### Finding the strain along [0001] under uniaxial stress that gives CrSi2 (P6_422) a chosen mean nearest-neighbour distance

For CrSi2 (P6_422), the mean nearest-neighbour distance depends on the strain along [0001] under uniaxial stress. We look for the setting that gives 2.4953 Å, within 0.0040 Å, using PBEsol in VASP. Only a fixed set of settings can be run: -2.4, -1.2, 0, +1.2 and +2.4 %.

The first run, at 0 %, gives 2.4534 Å.

Here the result is too low. Since stretching a crystal usually moves its atoms apart, we can tell where to look rather than guess. The next run uses +2.4 %, and it yields 2.4933 Å. The result lies within the tolerance, so no further runs are needed.